At which pressure does the mean nearest-neighbour distance of Ca2LiOsO6 (Fm-3m) come to 2.03 Å, within 0.01 Å? We answer this with PBE calculations in VASP. Calculations are available only at 0, 3, 6 and 12 GPa.

The first run, at 0 GPa, gives 2.07 Å. The value so far is too high. Since pressure usually brings the atoms closer together, the next run used 3 GPa, which gave 2.06 Å. A straight line through the two most recent points meets the target near 12.0 GPa. The run at 12 GPa, the nearest possible setting, yields 2.03 Å. The target of 2.03 Å is thus met within the tolerance, and the search stops here.